Target: a density of states near the Fermi level of 1.823 states/eV per atom, within 0.040 states/eV per atom. The candidates are 12 crystals that contain titanium. Their density of states near the Fermi level is calculated one by one with PBEsol in VASP.

The mean nearest-neighbour distance of every candidate is known from earlier calculations. It is listed below.

| candidate | structure | mean nearest-neighbour distance (Å) |
|---|---|---|
| TiO | C2/m | 2.0208 |
| Li3Ti | Cu3Au type | 2.9202 |
| TiW2N3 | P-6m2 | 2.1483 |
| TiTaS4 | Cmmm | 2.3779 |
| Zr2Ti2NbN5 | Immm | 2.1690 |
| Zr2TiNbN2 | Amm2 | 2.1382 |
| Ti3TaSi4 | Pm | 2.4713 |
| Ti4C3 | R3m | 2.0824 |
| Ti3NbSi3Ge | Pm | 2.5780 |
| TiBi | rock salt | 2.8410 |
| La2TiFeSe6 | Fm-3m | 2.5761 |
| Ti2VMoN2 | Imm2 | 1.9878 |

Among crystals that contain titanium, a larger mean nearest-neighbour distance mostly goes with a higher density of states near the Fermi level. Earlier results show this. The choice of candidate follows from it.

TiW2N3 is calculated first. Its density of states near the Fermi level is 0.366 states/eV per atom. The value falls short. A larger mean nearest-neighbour distance should help. Li3Ti has 2.9202 Å and gives 1.800 states/eV per atom. It matches the target of 1.823 states/eV per atom. The search stops after two runs.